## Search over strain along [1-100] under uniaxial stress for a chosen mean nearest-neighbour distance of In4P3N (R3m)

At which strain along [1-100] under uniaxial stress does the mean nearest-neighbour distance of In4P3N (R3m) come to 2.440 Å, within 0.001 Å? This was answered with GFN1-xTB calculations in tblite. Runs were possible only at -3, -2, -1 and 0 %.

At -2 %, the first run gave 2.444 Å.

It is known that stretching a crystal usually moves its atoms apart. Because the current value was too high, -3 % was chosen next. It gave 2.440 Å.

That met the target of 2.440 Å within the tolerance, which closed the search.